### Search over biaxial strain in the (0001) plane for a prescribed band gap of GaBAs2 (R3m)

To identify the biaxial strain in the (0001) plane giving a band gap of 0.400 eV (tolerance 0.010 eV) for GaBAs2 (R3m), we performed r2SCAN calculations in VASP at several settings. Runs are available at 0, +0.8, +1.6 and +2.4 % and at no other settings.

The initial setting of 0 % results in 0.603 eV. Since the first run was made at an extreme setting and the value obtained was too high, the remaining settings all lie on one side. Of these, +1.6 % is the next, and it gives 0.463 eV. A straight line through the last two runs reaches the target at about +2.32 %. The nearest available setting is +2.4 %, which gives 0.398 eV. With the target of 0.400 eV now matched within the tolerance, the search ends after three runs.